Using PET-OMAD-S in UPET 0.3.1, we calculate the maximum zone-centre phonon frequency without LO shift of 9 crystals of four elements one at a time until one lies within 20.0 cm⁻¹ of 187.6 cm⁻¹.

Known values of the mean nearest-neighbour distance from earlier calculations are given for all candidates in the table below.

```
candidate	structure	mean nearest-neighbour distance (Å)
CdCuW2O8	P2	1.8898
Cs2InAuI6	P4/mmm	3.1269
ScGa2In3N6	P3m1	2.0380
PtGe4Te2Se3	R3m	2.7449
LuAlSnC2	P-4m2	2.3207
YSc2InN4	R-3m	2.2823
CdSnSeS	R3m	2.7934
Sn2Pb6TeSe7	Pm	3.0125
TaW2Mo3N6	P3m1	1.9673
```

Earlier results for crystals of four elements suggest a rule. Those with a larger mean nearest-neighbour distance mostly show a lower maximum zone-centre phonon frequency without LO shift, and this steers the choice.

First we calculate ScGa2In3N6: the maximum zone-centre phonon frequency without LO shift is 656.1 cm⁻¹. This is too high, so the next candidate has a larger mean nearest-neighbour distance: CdSnSeS, with 2.7934 Å. It gives 195.6 cm⁻¹. With this result the target of 187.6 cm⁻¹ is met, and the search among the crystals is complete.